### Finding the thickness of a film with (11-20) faces that gives FeCo (R-3m) the right net spin moment per atom

The aim here is to find the thickness of a film with (11-20) faces at which the net spin moment per atom of FeCo (R-3m) reaches 2.24 μB, within 0.01 μB. Calculations with PBE in VASP provide the answer. Runs are available at 3.8, 5.1, 6.3 and 7.6 Å and at no other settings.

Starting at 6.3 Å, the calculation returns 2.19 μB. Since the value is too low and the direction is not yet known, a second run is made at 7.6 Å. It yields 2.15 μB.

Since the last step led in the wrong direction, the next calculation goes to the opposite side, at 5.1 Å, and yields 2.24 μB. That is within the tolerance, so the search ends there, after three runs.